We calculate the band gap of 13 crystals that contain sulfur with B1WC in VASP, one candidate at a time, until one comes within 0.09 eV of 1.89 eV. Structure relaxation was done in an earlier step, using r2SCAN. We already have the mean atomic mass of all candidates. Here it is:

```
candidate           mean atomic mass (u)
InCuSeS (Pm)                       72.35
Ca5SeS4 (C2/m)                     40.76
Bi2SO2 (Pnnm)                      96.40
BeAu2SnS4 (I-4)                    81.24
Cu2HgSiS4 (Pmn2_1)                 60.50
Zn4SeS3 (P-43m)                    54.58
Ga2TeSeS (Cc)                      75.62
TiSnS4 (I-4)                       49.14
Na2BeSnS4 (I-4)                    37.74
Pb5SeS4 (C2/m)                    124.32
Al2CuAgS4 (I-42m)                  44.20
Ag4SiGeS6 (P1)                     60.38
CuInS2 (P-4m2)                     60.62
```

For crystals that contain sulfur, earlier calculations suggest that as mean atomic mass rises, band gap tends to fall. The choice of the next candidate follows this trend. For Zn4SeS3, the first candidate, we get 2.85 eV. Above target. Going to a higher mean atomic mass, we calculate BeAu2SnS4 (81.24 u) and get 0.91 eV. The last two results, joined by a straight line, point to a mean atomic mass near 67.77 u. Running InCuSeS, whose mean atomic mass of 72.35 u is the nearest among those left, gives 0.81 eV. With InCuSeS, the result moved away from the target. The mean atomic mass is a useful guide here, but not a complete one. Since we fell short, the next choice is Ag4SiGeS6, with a lower mean atomic mass of 60.38 u. Its result is 1.93 eV. The result lies within the tolerance, which makes this crystal the answer.